At which biaxial strain in the (100) plane does the effective hole mass of HfTi3O8 (Cmmm) reach 2.51 mₑ, within 0.03 mₑ? We answer this with calculations using PBEsol in GPAW 26.7.0. The available settings are -3, -1.5, 0, +1.5 and +3 %, and runs can only be done at these values.

For a start, we try -3 %, which gives 2.85 mₑ. Here is what we know so far: the first run used the end of the range, and its value is too high. The remaining settings all lie on one side of it. Trying 0 % next, we get 2.51 mₑ. That is close enough to the target of 2.51 mₑ, so the search stops here after two runs.